**A screen of crystals of space group P-3m1 for a given volume per atom**

Which of 9 crystals of space group P-3m1 has a volume per atom of 6.91 Å³, within 0.80 Å³? We calculate the volume per atom for one candidate at a time, with PET-MAD-S 1.6 in UPET.

The table gives the known mean atomic mass of each candidate.

| candidate | mean atomic mass (u) |
|---|---|
| Al2BN3 | 17.80 |
| Li2TiN2 | 17.95 |
| Ag2PtF6 | 58.31 |
| MgHg2O3 | 78.91 |
| Ba3HfSn2O9 | 64.79 |
| Ba2ZrHfSe6 | 101.82 |
| RhRu | 101.99 |
| HgSn2Te2Se | 128.70 |
| BaSrMg4Bi4 | 115.81 |

We choose the next candidate with a rule from earlier results. For crystals of space group P-3m1, the volume per atom is mostly larger when the mean atomic mass is higher.

1. The search begins with Li2TiN2, which gives 8.77 Å³.
2. The result is too high. A crystal with a lower mean atomic mass should help. We choose Al2BN3, at 17.80 u, and get 7.27 Å³.

It is within the tolerance, so the search ends with this crystal.